# Matching a wanted band gap among crystals of space group I-4m2

Which of 12 crystals of space group I-4m2 has a band gap of 1.4 eV, within 0.1 eV? To answer this, the candidates are calculated one at a time with LDA (VWN) in FLEUR MaX-R8.1. The geometry of each crystal was relaxed beforehand, using PBEsol.

For each candidate, the known mean atomic mass is listed below.

| candidate | mean atomic mass (u) |
|---|---|
| ScAl2N3 | 23 |
| Cd3Hg2S5 | 90 |
| Cd3Hg2Te5 | 138 |
| Al2InSb2As | 81 |
| In3SbP2 | 88 |
| GaIn2SbAs2 | 95 |
| AlIn2AsP2 | 66 |
| GePb | 140 |
| Ga2InP3 | 58 |
| Cd3Hg2Se5 | 113 |
| ZrHfO4 | 56 |
| NbAl2Ni | 51 |

For crystals of space group I-4m2, a higher mean atomic mass mostly goes with a smaller band gap. The search uses this as a guide.

The first calculation is for Cd3Hg2Te5. Its band gap is 0.0 eV. The value is too low. So the search moves to a lower mean atomic mass. The next candidate is GaIn2SbAs2 (95 u), which gives 0.0 eV. This lies below the target. A crystal with a lower mean atomic mass is tried next: NbAl2Ni, at 51 u. The result is 0.0 eV. This is too low. So the next candidate should have a lower mean atomic mass. It is ScAl2N3, with a mean atomic mass of 23 u. It gives 2.3 eV. No crystal met the target. The search rule and the computed values together suggest a mean atomic mass of 23 u to 51 u. Every untried candidate lies outside this range. In total, four runs were made. The closest result was 2.3 eV, obtained for ScAl2N3.